The task is to find the biaxial strain in the (001) plane giving YScFe4 (F-43m) a mean nearest-neighbour distance of 2.567 Å, to within 0.002 Å. Runs are done with PBEsol in the unnamed code. Calculations can be run at -1.5, -1, -0.5 and 0 % and at no other settings.

We start at 0 % and obtain 2.606 Å. The value so far is too high. Since stretching a crystal usually moves its atoms apart, the next run used -0.5 %, which gave 2.593 Å. By a straight line through the last two points, the target lies near -1.50 %. At -1.5 %, the closest available, the result is 2.566 Å. The result meets the target of 2.567 Å within tolerance, and the search is complete.